**Which of the crystals of space group Fmm2 has the required bulk modulus**

In this exercise, the bulk modulus of 9 crystals of space group Fmm2 is calculated candidate by candidate with PBE in VASP, until one is found at 47.5 GPa within 2.0 GPa.

For each candidate, the volume per atom has already been calculated. The table gives these values.

| candidate | volume per atom (Å³) |
|---|---|
| Zn3CdTe2Se2 | 27.986 |
| Ca2Cd2SbAsI2 | 42.385 |
| AlGa3Sb2As2 | 26.839 |
| Mg2Zn2TeSe3 | 26.802 |
| MgZnCd2Se2S2 | 25.523 |
| Na3SbSe2S2 | 25.720 |
| Be6BiAsP2 | 15.132 |
| Al3GaSb2As2 | 26.801 |
| ZnCd3Te2Se2 | 31.192 |

Earlier results for crystals of space group Fmm2 show that those with a larger volume per atom mostly have a lower bulk modulus. This guides the choice of the next candidate. For Al3GaSb2As2, the first candidate, the bulk modulus is found to be 55.7 GPa. The result exceeds the target. We therefore turn to ZnCd3Te2Se2, whose volume per atom is larger at 31.192 Å³, and obtain 41.9 GPa. The last two results suggest, on a straight line, a volume per atom of about 29.410 Å³. We therefore calculate Zn3CdTe2Se2, whose volume per atom of 27.986 Å³ is the closest remaining, and obtain 46.4 GPa. This meets the requirement, and the search is complete after three runs.